# Finding the share of Cl replaced by Br that gives CsCl (CsCl type) a chosen density

Let me now determine at which share of Cl replaced by Br the density of CsCl (CsCl type) equals 4.157 g/cm³ to within 0.020 g/cm³. I calculate it with PBEsol, running the unnamed code. Keep in mind that the only settings I am able to compute are 0, 25, 50, 75 and 100 %.

My first calculation is at 25 %. It gives 4.273 g/cm³. Too high, then. I do not yet know which way to move, so I try 75 %, which gives 4.511 g/cm³.

A linear estimate based on the last two runs points to about 1 %. At 0 %, the nearest available setting, the result is 4.152 g/cm³. That meets the target 4.157 g/cm³ within the tolerance, and I stop.